### Tuning the volume per atom of CaMg3Se4 (Cm) by pressure

The target is a volume per atom of 25.541 Å³ for CaMg3Se4 (Cm), with a tolerance of 0.090 Å³. The setting varied is pressure, and each point is calculated with PET-OMat-S in UPET. Runs are restricted to 0, 1, 2 and 3 GPa, with no intermediate settings possible.

The search begins at 0 GPa, with a result of 29.030 Å³.
The value so far is too high. Since pressure lowers the volume per atom, the next run uses 1 GPa, which gives 26.309 Å³.
The last step helped but fell short. The run at 2 GPa, further along, gives 25.795 Å³.
The last step went the right way but not far enough. Going further, to 3 GPa, gives 25.322 Å³.
Between the neighbouring settings 2 GPa and 3 GPa, the result crosses 25.541 Å³, but neither setting lands within the tolerance. The nearest result is 25.322 Å³, at 3 GPa. Interpolating linearly between the two gives about 2.5 GPa for the target.